**Searching crystals of two elements for a wanted mean nearest-neighbour distance**

The question is which of 12 crystals of two elements reaches a mean nearest-neighbour distance of 2.50 Å within 0.02 Å. Each candidate gets its own PET-OMat-S calculation in UPET.

The mean atomic mass is already known for every candidate and is listed below.

```
candidate           mean atomic mass (u)
MoN2 (P6_3/mmc)                    41.32
Ta4W (I4/m)                       181.53
NiSb (zinc blende)                 90.23
In3O4 (Fd-3m)                      58.35
Nb2W (I4/mmm)                     123.22
GaFe2 (P6/mmm)                     60.47
IrTe2 (CdI2 type)                 149.14
Ta2V (I4/mmm)                     137.61
InCu (P4/mmm)                      89.18
W5Mo (Cmmm)                       169.19
Co5Ir3 (Cmm2)                     108.92
CoW (CsCl type)                   121.39
```

Earlier results for crystals of two elements show that those with a higher mean atomic mass mostly have a larger mean nearest-neighbour distance. I use this to guide the choice. The first run, on NiSb, gives 2.46 Å. To bring the value up I go to a higher mean atomic mass: Co5Ir3 at 108.92 u gives 2.50 Å. That matches the target of 2.50 Å, so the search ends here after two runs.